A target transverse speed of sound among crystals of three elements

Which of these 13 crystals of three elements reaches a transverse speed of sound of 2.587 km/s, within 0.100 km/s? We find out by running PET-OMAD-S in UPET on one candidate after another.

Earlier calculations give us the volume per atom of every candidate, listed below.

\begin{tabular}{lr}
\hline
candidate & volume per atom (Å³) \\
\hline
Zr4AlIn (P-6m2) & 20.8 \\
Al6RhIr (P-6m2) & 14.3 \\
Nb2SiC (P4/mmm) & 13.8 \\
GaInSb2 (P-4m2) & 31.5 \\
Ti3CN2 (C2/m) & 9.5 \\
MgCdS2 (P3m1) & 23.6 \\
GaAl3As4 (Pm) & 22.9 \\
GePb3Se4 (Pm-3m) & 26.9 \\
MgNi3C (Pm-3m) & 10.7 \\
SrAgGe3 (I4mm) & 21.4 \\
LiLa2Rh2 (P4/mbm) & 22.2 \\
HfSi5C6 (R3) & 11.1 \\
SiGe2Pb (I-42d) & 25.8 \\
\hline
\end{tabular}

Earlier results for crystals of three elements show that those with a larger volume per atom mostly have a lower transverse speed of sound. We use this to guide the choice. Our first calculation, for GaInSb2, gives 2.007 km/s. Below the target, so we choose GePb3Se4, whose volume per atom of 26.9 Å³ is smaller, and obtain 1.735 km/s. Contrary to the tendency, the result for GePb3Se4 moves away from the target. Other factors besides the volume per atom matter, and we go on. Since the result is below the target, we pick LiLa2Rh2, with a smaller volume per atom of 22.2 Å³. Result: 1.583 km/s. The rule of thumb fails for LiLa2Rh2, whose result moves away from the target. The volume per atom is not everything, so the search goes on. Since the result is below the target, we pick Nb2SiC, with a smaller volume per atom of 13.8 Å³. Result: 3.644 km/s. That is too high, so next we take a crystal with a larger volume per atom: Zr4AlIn, whose volume per atom is 20.8 Å³. It gives 2.611 km/s. This crystal meets the target, and we stop after five runs.